This section searches 13 crystals of space group I4/mmm for a mean nearest-neighbour distance of 2.2505 Å, with a tolerance of 0.0200 Å. The mean nearest-neighbour distance is calculated for each candidate in turn, with PBEsol in GPAW.

For each candidate, the mean atomic mass is already known:

```
candidate   mean atomic mass (u)
Sn2Pb2SeS3                 103.4
CeIr2Si2                   116.1
In2TeS2                     84.3
BaRh2B2                     73.0
K2MgCl2F2                   30.2
VPt3                       159.0
ZrHf3N4                     85.3
CdPb2SeS2                  111.7
Al2Ru                       51.7
BaRh2As2                    98.6
Ti4ZnAs4Se                  63.6
Li2PtH2                     42.2
ZrBe12                      15.3
```

The choice is guided by a trend seen in earlier results for crystals of space group I4/mmm: those with a higher mean atomic mass mostly show a larger mean nearest-neighbour distance.

First, CeIr2Si2 is calculated. Its mean nearest-neighbour distance is 2.5483 Å.

The result is above the target. The next candidate, In2TeS2, has a lower mean atomic mass of 84.3 u and gives 2.7985 Å.

This step, to In2TeS2, went against the rule of thumb and away from the target. The mean atomic mass is therefore not everything, and the search continues. To bring the value down, a crystal with a lower mean atomic mass is chosen: ZrBe12, at 15.3 u. It gives 2.1817 Å.

A straight line through the last two results puts the target at a mean atomic mass of about 23.0 u. Among the crystals left, K2MgCl2F2 comes nearest, at 30.2 u, and gives 2.2410 Å.

That matches the target of 2.2505 Å, and the search stops with this crystal.